For GeSnBi4Te8 (C2/m), the aim was to find the biaxial strain in the (001) plane at which the mean nearest-neighbour distance reaches 3.041 Å, to within 0.001 Å. The calculations were made with MACE-MPA-0 in MACE. As it stands, we can compute results at -2.25, -1.5, -0.75 and 0 % and at no other settings.

A first run at 0 % gave a value of 3.043 Å. With the result too high, I relied on the fact that stretching a crystal usually moves its atoms apart. That points towards -0.75 %, which gave 3.041 Å. At -0.75 % the value of 3.041 Å meets the target of 3.041 Å, and the search was complete after two runs.